This search varies the strain along [110] under uniaxial stress for PbTiO3 (P4mm) until its mean nearest-neighbour distance comes within 0.0006 Å of 1.9913 Å. Each run uses PBE in VASP 6.6.1. Runs are possible only at -1.5, 0, +1.5 and +3 %.

Starting at 0 %, the calculation returns 1.9930 Å. With the value too high, the search turns to -1.5 %, because stretching a crystal usually moves its atoms apart. The run gives 1.9902 Å. The target, 1.9913 Å, falls between two neighbouring settings, -1.5 % and 0 %. Neither result lies within the tolerance, so no setting fits. -1.5 % comes nearest with 1.9902 Å. By linear interpolation, the target corresponds to about -0.9 %.